For GaIn3Se3S (single layer), the biaxial strain in its plane is changed until the mean nearest-neighbour distance comes to 2.551 Å, within 0.002 Å. Method: r2SCAN. Program: VASP. Runs are available only at -1.5, -0.75, 0, +0.75 and +1.5 %.

Run 1 at −0.75 % gives 2.535 Å. The value is too low, and stretching a crystal usually moves its atoms apart. So +0.75 % comes next. It gives 2.551 Å. This is within the tolerance. The search ends.